Here I look among 9 crystals of space group Cmc2_1 that contain oxygen for one with a band gap of 2.44 eV within 0.10 eV, calculating each candidate in turn with r2SCAN in GPAW. I took the crystal structures from earlier relaxations with PBEsol.

The mean atomic mass of each candidate is already known and listed below.

| candidate | mean atomic mass (u) |
|---|---|
| Na2GeO3 | 27.8 |
| Ga4CO4 | 39.4 |
| Li2SiO3 | 15.0 |
| Li2PbO3 | 44.8 |
| Li2SnO3 | 30.1 |
| Si2N2O | 20.0 |
| Al4CO4 | 20.4 |
| Li2GeO3 | 22.4 |
| Ge2N2O | 37.9 |

In earlier results for crystals of space group Cmc2_1 that contain oxygen, the band gap is mostly smaller when the mean atomic mass is higher. This tells me which candidate to try.

The first candidate is Na2GeO3. Its band gap is 3.70 eV. Too high. I move to a higher mean atomic mass and choose Ge2N2O (37.9 u), which gives 3.37 eV. To bring the value down I need a higher mean atomic mass, so I calculate Li2PbO3 (44.8 u) and find 1.54 eV. Linear estimate: a mean atomic mass of about 41.4 u. Among the remaining crystals Ga4CO4 is closest, with 39.4 u, and I find 3.35 eV. Result of the search: none. With the rule I applied and the values obtained in four runs, the wanted mean atomic mass should be between 39.4 u and 44.8 u. I checked the untried candidates, and none of them has a mean atomic mass in that range. The nearest of the computed results belongs to Li2PbO3, at 1.54 eV.